# Selection by change in volume per atom from palladium-doped crystals

Which of 11 palladium-doped crystals has a change in volume per atom of -0.61 %, within 0.09 %? Change in volume per atom is calculated for one candidate at a time with PBEsol in Quantum ESPRESSO. For each candidate, the distance to the site's neighbours from earlier calculations is listed below.

```
candidate,crystal structure,defect,mean distance to neighbours (Å)
YAgAu4,F-43m,"Pd-doped, cell of 24 atoms",2.693
Ag5Au,P-3m1,"Pd-doped, cell of 24 atoms",2.853
HfTiO4,P2_1/m,"Pd-doped, cell of 24 atoms",1.958
Nb3Pt,Pm-3n,"Pd-doped, cell of 32 atoms",2.872
Ni,fcc,"Pd-doped, cell of 27 atoms",2.501
Ti2GaCuO6,R3,"Pd-doped, cell of 40 atoms",2.180
Pt3Rh,P4/mmm,"Pd-doped, +2.4% biaxial strain in the (001) plane, cell of 32 atoms",2.761
PbTe,rock salt,"Pd-doped, cell of 32 atoms",2.876
GaInPt,half-Heusler,"Pd-doped, cell of 24 atoms",2.661
MgO,rock salt,"Pd-doped, cell of 54 atoms",2.212
NiAs2,Pnnm,"Pd-doped, cell of 24 atoms",2.473
```

For palladium-doped crystals, earlier results indicate that the change in volume per atom is mostly smaller where the distance to the site's neighbours is larger. Candidates are selected accordingly.

Candidate 1: Pd-doped Ti2GaCuO6, result 1.37 %. Too high. Next candidate with a larger distance to the site's neighbours: Pd-doped GaInPt (2.661 Å), result -0.21 %. Linear estimate from the last two results: distance to the site's neighbours ≈ 2.783 Å. Nearest remaining candidate: Pd-doped Pt3Rh (2.761 Å), result -0.10 %. Pd-doped Pt3Rh does not follow the rule of thumb: its result lies further from the target. Distance to the site's neighbours alone does not determine the outcome. Since the value is above the target, Pd-doped PbTe is chosen for its larger distance to the site's neighbours (2.876 Å). Result: -2.72 %. Fitting a straight line to the last two points gives a distance to the site's neighbours of about 2.783 Å. Pd-doped Ag5Au, at 2.853 Å, is the nearest match left. It yields -0.58 %. This is the crystal being searched for, and the search ends.